The Young's modulus of crystals of space group I4/mmm and the search for a wanted value

The aim of this search is to find which of 12 crystals of space group I4/mmm has a Young's modulus of 267.17 GPa, within 5.00 GPa. The Young's modulus is calculated with PET-OMAD-S in UPET 0.3.1 for one candidate at a time.

The mean nearest-neighbour distance of each candidate, known from earlier calculations, is listed in the table below.

| candidate | mean nearest-neighbour distance (Å) |
|---|---|
| TiAl3 | 2.7001 |
| TiGa3 | 2.6480 |
| LaScP | 2.8843 |
| Mg4Te2SeS | 2.6586 |
| Hf2Cd | 3.0450 |
| ZrNi2Si2 | 2.3751 |
| AuPdSn | 2.7425 |
| ZrCo2Si2 | 2.3494 |
| SrPd2Si2 | 2.6227 |
| Pb3SeS2 | 2.9457 |
| Ca4P2O | 2.5043 |
| ZnPb3Se2S2 | 2.7442 |

Earlier results suggest a useful rule for crystals of space group I4/mmm: where the mean nearest-neighbour distance is larger, the Young's modulus is mostly lower. The search followed this rule in choosing candidates.

The first calculation is made for Hf2Cd and gives 104.69 GPa. The value falls short of the target, and the search therefore moves to a smaller mean nearest-neighbour distance. For Ca4P2O, with a mean nearest-neighbour distance of 2.5043 Å, the result is 110.87 GPa. With the result too low, ZrCo2Si2 is chosen next for its smaller mean nearest-neighbour distance of 2.3494 Å. It gives 267.77 GPa. This crystal is therefore the one that was sought, found after three runs.